We sought, among 15 crystals of four elements, one with an effective hole mass of 0.78 mₑ, within 0.02 mₑ. The effective hole mass was calculated for one candidate at a time, using r2SCAN+D4 in VASP 6.6.1. For the geometries, we relied on an earlier relaxation with PBE+D3(BJ).

As a starting point, the following table gives the minimum direct gap of each candidate from earlier calculations.

```
candidate     structure  minimum direct gap (eV)
Ga3InSe3S          P3m1                     1.11
Al8Te3Se3S2        P3m1                     1.76
Bi5SbTe5Se4          Cm                     0.32
BiSbTe2S            R3m                     0.69
Bi2Sb2Te3Se3         Cm                     0.39
Li2Be2CS           P4mm                     2.57
Ga2In4Se5S           Cm                     0.86
Bi2Sb2Te3Se3         Pm                     0.49
In4TeSeS2          P3m1                     0.43
GaInSeS              Pm                     1.12
Al4TeSeS2          P3m1                     1.66
Ga3InTe2Se2        P3m1                     0.72
Li2Be2SeC          P4mm                     2.28
BiSbTeSe2           R3m                     0.57
Al4TeSe2S           R3m                     1.91
```

Guided by earlier results for crystals of four elements, candidates were chosen on the basis that a larger minimum direct gap mostly goes with a larger effective hole mass among them.

Starting with Ga3InTe2Se2, we obtain an effective hole mass of 0.21 mₑ. The result falls short of the target. Moving to a larger minimum direct gap, we calculated Li2Be2SeC (2.28 eV) and obtained 0.72 mₑ. Assuming a linear relation between the last two points, the target corresponds to a minimum direct gap of roughly 2.46 eV. Among the candidates left, Li2Be2CS is closest at 2.57 eV, and it yields 0.78 mₑ. The search among crystals stopped here, with the sought crystal identified after three runs.